This search looks for the biaxial strain in the (0001) plane at which the minimum direct gap of SiC (wurtzite) equals 3.73 eV within 0.02 eV. Each run is a PBEsol calculation in VASP 6.6.1. Calculations can be run at -0.8, 0, +0.8 and +1.6 %, but not at values in between or beyond these.

My first run is at 0 % and gives 3.85 eV. The value is above the target. With a single run I cannot tell which direction lowers it, so I try +1.6 % next and get 3.64 eV. Drawing a straight line through the last two points, I expect the target at about +0.91 %. The run at +0.8 %, the nearest setting, gives 3.74 eV. With that, the target is met and no further runs are needed.